For Ge2SeS (single layer), the biaxial strain in its plane is sought at which the electron affinity equals 3.361 eV to within 0.006 eV. The electron affinity is calculated with PBE using GPAW. The accessible settings are limited to 0, +1.2, +2.4 and +4.8 %, and the answer is therefore confined to these values.

A first calculation was made at +1.2 %. It gave 3.380 eV. The value exceeds the target, and one run alone does not indicate the direction. A second run at +2.4 % gave 3.470 eV. The change was in the wrong direction. A run at 0 %, on the opposite side, gave 3.350 eV. The target of 3.361 eV is bracketed by the results for 0 % and +1.2 %, which are neighbours among the available settings. Both miss the tolerance, so no setting is accepted. The result for 0 % is the closest, at 3.350 eV. By linear interpolation the target would be reached at about +0.4 %.